Screening crystals that contain oxygen for a chosen maximum zone-centre phonon frequency without LO shift

Here is a search problem. Which of these 12 crystals that contain oxygen has a maximum zone-centre phonon frequency without LO shift of 801.64 cm⁻¹ to within 10.00 cm⁻¹? We answer it with LAMMPS at the rigid-ion Morse level, one candidate after another. From earlier calculations we already know the bulk modulus of every candidate:

| candidate | structure | bulk modulus (GPa) |
|---|---|---|
| Ti2SiGeO8 | Imm2 | 253 |
| Zr4GeO10 | R-3m | 295 |
| Mg6ZnO7 | C2/m | 171 |
| ZnSiO3 | R32 | 220 |
| Ca6GeO8 | Fm-3m | 113 |
| ZrTiNi2O6 | R3 | 164 |
| MgTiGeO5 | Amm2 | 171 |
| ZnO | P4_2/mnm | 138 |
| BaSr2Sn3O9 | P-3m1 | 155 |
| CaMgTi2O6 | Imm2 | 186 |
| BaFe2SnO6 | R3 | 148 |
| Ca2SiGeO6 | Fm-3m | 224 |

This trend holds for crystals that contain oxygen in earlier results: a higher bulk modulus mostly comes with a higher maximum zone-centre phonon frequency without LO shift. It helps us decide which candidate to try.

Our first calculation is for MgTiGeO5, and it gives a maximum zone-centre phonon frequency without LO shift of 893.06 cm⁻¹. Since the result exceeds the target, the next candidate has a lower bulk modulus. This is Ca6GeO8 (113 GPa), which gives 682.17 cm⁻¹. The last two results define a straight line that meets the target at a bulk modulus of around 146 GPa. The nearest remaining crystal is BaFe2SnO6 (148 GPa), which gives 802.02 cm⁻¹. So this crystal is the one we were looking for.